The task is to find, among 11 crystals of space group Amm2, a crystal whose mean nearest-neighbour distance is 2.75 Å to within 0.02 Å. The mean nearest-neighbour distance is computed with PBE+D3(BJ) in CP2K 2026.2, one crystal after another.

As a guide we use the mean atomic mass, known for all candidates and listed below.

\begin{tabular}{lr}
\hline
candidate & mean atomic mass (u) \\
\hline
Ga3InSb3As & 95.5 \\
SrCa3Zn2N4 & 39.5 \\
MgZn3Te4 & 91.4 \\
SrCa3Zn2P4 & 46.3 \\
Zn3CdTe2S2 & 78.5 \\
GaIn3Sb4 & 112.7 \\
Li4SiSnAs4 & 47.4 \\
Si4GeC3 & 27.6 \\
SrCa3Zn2As4 & 63.8 \\
Al4Sb3As & 68.5 \\
Ga2In2Sb3As & 101.2 \\
\hline
\end{tabular}

Earlier results for crystals of space group Amm2 show that those with a higher mean atomic mass mostly have a larger mean nearest-neighbour distance. We use this to decide which candidate to try next. The first candidate is MgZn3Te4, and its mean nearest-neighbour distance comes out as 2.66 Å. The result is below target, so Ga3InSb3As, with a higher mean atomic mass of 95.5 u, is next. It gives 2.60 Å. Here the trend breaks down: Ga3InSb3As ends up further from the target. We keep in mind that the mean atomic mass is only a rough guide and continue. With the value too low, the next choice is GaIn3Sb4, which has a higher mean atomic mass of 112.7 u and gives 2.76 Å. This crystal matches the target of 2.75 Å, and the search ends after three runs.